We determine at what biaxial strain in the (110) plane the volume per atom of TaVO4 (I-4m2) comes to 11.948 Å³ within a tolerance of 0.020 Å³. The calculations are carried out with PBEsol in VASP 6.6.1. Runs are available at -3, -2, -1 and 0 % and at no other setting.

A first calculation at 0 % gives a value of 12.070 Å³. As the current result is too high and stretching a crystal usually gives it more volume, the search continues on the side this indicates, with -1 %. That run gives 11.958 Å³. That is close enough to the target, so the search stops at this point, having taken two runs.